### Crystals that contain zinc: selection of a crystal with a given phonon-limited electron mobility at 300 K

The aim is to identify which of 14 crystals that contain zinc has a phonon-limited electron mobility at 300 K of 241.8 cm²/(V s), within 30.0 cm²/(V s). The phonon-limited electron mobility at 300 K is calculated for one candidate at a time with r2SCAN in VASP 6.6.1. The mobility also draws on other calculations: HSE06 bands from VASP, and GGA electron–phonon couplings from Quantum ESPRESSO. Values of effective electron mass from earlier calculations are given for all candidates in the following table.

```json
[
  {"candidate": "MgZnSe2", "structure": "R3m", "electron mass (mₑ)": 0.2},
  {"candidate": "ZnO", "structure": "wurtzite", "electron mass (mₑ)": 0.2},
  {"candidate": "CaZn3O4", "structure": "R-3m", "electron mass (mₑ)": 0.3},
  {"candidate": "MgZn2SeS2", "structure": "I-4m2", "electron mass (mₑ)": 0.2},
  {"candidate": "ZnCdTe2", "structure": "P3m1", "electron mass (mₑ)": 0.1},
  {"candidate": "ZnBeS2", "structure": "I-42d", "electron mass (mₑ)": 0.4},
  {"candidate": "MgZnS2", "structure": "R3m", "electron mass (mₑ)": 0.2},
  {"candidate": "ZnSe", "structure": "zinc blende", "electron mass (mₑ)": 0.1},
  {"candidate": "Zn2TeSe", "structure": "P3m1", "electron mass (mₑ)": 0.1},
  {"candidate": "SrZn2N2", "structure": "P-3m1", "electron mass (mₑ)": 0.1},
  {"candidate": "MgZnO2", "structure": "Pmmn", "electron mass (mₑ)": 0.3},
  {"candidate": "ZnAlAsS", "structure": "R3m", "electron mass (mₑ)": 0.2},
  {"candidate": "ZnO", "structure": "P4_2/mnm", "electron mass (mₑ)": 0.2},
  {"candidate": "ZnTe", "structure": "wurtzite", "electron mass (mₑ)": 0.1}
]
```

In earlier results for crystals that contain zinc, the effective electron mass and the phonon-limited electron mobility at 300 K mostly move in opposite directions: a larger effective electron mass goes with a lower phonon-limited electron mobility at 300 K. This trend is used in selecting the next candidate.

Starting with MgZnS2, a value of 313.9 cm²/(V s) was obtained.

As the last result is too high, CaZn3O4, with a larger effective electron mass (0.3 mₑ), was calculated next and gave 228.5 cm²/(V s).

With this result inside the tolerance, the search among the crystals was concluded after two runs.